Finding a crystal with the wanted band gap among crystals that contain indium

Out of 9 crystals that contain indium, I wanted one whose band gap came to 1.277 eV within 0.090 eV. I ran PBE0 calculations in the unnamed code, one candidate after another. I used structures that had been relaxed beforehand with LDA.

Here is the mean atomic mass for each candidate, which was known beforehand.

```
candidate,structure,mean atomic mass (u)
AlIn3P4,P-43m,62
ScInCdO4,R3m,48
InN,wurtzite,64
Ga2In3As2P3,Imm2,73
InAs,wurtzite,95
InSb,wurtzite,118
InGaZnO4,R3m,45
Y2ScInN4,R-3m,49
InP,wurtzite,73
```

In earlier results for crystals that contain indium, the band gap was mostly smaller when the mean atomic mass was higher, which I used to pick the next candidate.

I started with Y2ScInN4, which gave 2.497 eV.

That was too high, so I took a crystal with a higher mean atomic mass next: Ga2In3As2P3, with a mean atomic mass of 73 u. It gave 2.014 eV.

Joining the last two results with a straight line gave about 110 u for the mean atomic mass needed. I picked InSb (118 u), the nearest one left, and got 1.218 eV.

That was within the tolerance of the target, so this crystal was the one I was looking for.